Problem: find one of 8 crystals that contain carbon with a band gap of 3.95 eV, allowing 0.20 eV. Calculations use HSE12s in the unnamed plane-wave code, one candidate at a time. The geometries used here come from an earlier relaxation with HSE06+D3. Known values of the mean atomic mass for the candidates are as follows.

| candidate | structure | mean atomic mass (u) |
|---|---|---|
| Se2C | Pbcn | 56.65 |
| H2C9S2I2N2 | P-1 | 26.83 |
| Te2C | Pbcn | 89.07 |
| H4SeCN2 | P-42_1m | 15.38 |
| H4CSN2 | P-42_1m | 9.51 |
| CS2 | Pbcn | 25.38 |
| H4CN2O | P-42_1m | 7.51 |
| CO2 | Pbcn | 14.67 |

For crystals that contain carbon, earlier results indicate that the band gap is mostly smaller where the mean atomic mass is higher. The choice of candidates follows this trend. Start with H2C9S2I2N2. The result is 2.16 eV. This is too low, so a crystal with a lower mean atomic mass is tried next: H4CN2O, whose mean atomic mass is 7.51 u. It gives 6.82 eV. The line through the two most recent results reaches the target near a mean atomic mass of 19.41 u. We take H4SeCN2 (15.38 u) and obtain 4.53 eV. This result is too high. A crystal with a higher mean atomic mass is tried next. That is CS2, with a mean atomic mass of 25.38 u. It gives 4.05 eV. The result meets the target of 3.95 eV, so this is the crystal that was looked for.